### Searching crystals that contain potassium for one with a wanted bulk modulus

Finding which of the 10 crystals that contain potassium has a bulk modulus of 157.91 GPa, within 0.90 GPa, meant calculating the candidates one after the other, which I did with PBE in VASP 6.6.1. The table below lists the volume per atom of each candidate, taken from earlier calculations.

\begin{tabular}{lr}
\hline
candidate & volume per atom (Å³) \\
\hline
KTlI2 (P-3m1) & 46.08 \\
K2Sn2SbP (P3m1) & 34.09 \\
K2ReBr6 (Fm-3m) & 33.52 \\
CsK3I2Br2 (I4/mmm) & 46.69 \\
KPb2 (cubic Laves) & 37.04 \\
Cs2KGaF6 (Fm-3m) & 19.19 \\
KPbCl3 (cubic perovskite) & 36.85 \\
KLaZr2O6 (Fm-3m) & 14.44 \\
Cs2KScH6 (Fm-3m) & 20.73 \\
KNa3Cl4 (Pm-3m) & 25.80 \\
\hline
\end{tabular}

In earlier results for crystals that contain potassium, the ones with a larger volume per atom mostly have a lower bulk modulus, so I picked candidates with that in mind.

To begin with I took CsK3I2Br2, which gave 10.71 GPa.

To bring the value up, the next candidate needed a smaller volume per atom, so I took KLaZr2O6 (14.44 Å³), which gave 158.01 GPa.

That makes this crystal the one being looked for, and the search stops here.